Identifying a crystal with a prescribed electron affinity among films with (11-20) faces

The goal was to identify which of 10 films with (11-20) faces has an electron affinity of 4.50 eV to within 0.05 eV. For this purpose, the electron affinity was calculated with PBE in SIESTA, one candidate after another.

Values of the band gap for all candidates are available from earlier calculations and are listed below.

| candidate | crystal structure | film | band gap (eV) |
|---|---|---|---|
| MgZnCdO3(11-20) | P3m1 | 4.7 Å | 1.091 |
| SiSnC2(11-20) | R3m | 10.0 Å | 0.336 |
| Al2InP3(11-20) | P3m1 | 4.0 Å | 2.205 |
| Cd2PCl(11-20) | P3m1 | 8.6 Å | 1.038 |
| ScInCdO4(11-20) | R3m | 5.2 Å | 1.242 |
| NaBiTe2(11-20) | R-3m | 9.0 Å | 1.130 |
| Ga2AsN(11-20) | P3m1 | 3.6 Å | 2.047 |
| Al4SbAs3(11-20) | R3m | 10.4 Å | 0.582 |
| ScGaIn2O6(11-20) | P-6m2 | 3.4 Å | 2.134 |
| LaLuO3(11-20) | – | 8 Å, La at the surface | 3.144 |

For films with (11-20) faces, a larger band gap has mostly been found alongside a smaller electron affinity in earlier results, which informed the order in which candidates were examined.

1. For the first candidate, ScGaIn2O6(11-20), we obtain an electron affinity of 3.93 eV.
2. As the value lies below the target, the search continued with Ga2AsN(11-20), which has a smaller band gap of 2.047 eV and gives 3.08 eV.
3. Unexpectedly in light of the rule of thumb, Ga2AsN(11-20) brings the value further from the target, implying that more than the band gap is involved. We then continued the search. As the value lies below the target, the search continued with Cd2PCl(11-20), which has a smaller band gap of 1.038 eV and gives 4.16 eV.
4. A straight line through the last two results puts the target at a band gap of about 0.720 eV. Of those left, Al4SbAs3(11-20) comes nearest (0.582 eV), and it gives 4.32 eV.
5. The value falls short of the target, and we therefore selected SiSnC2(11-20), whose band gap of 0.336 eV is smaller. Its calculation gives 4.48 eV.

The crystal thus meets the target of 4.50 eV within the tolerance and is the one the search was aimed at.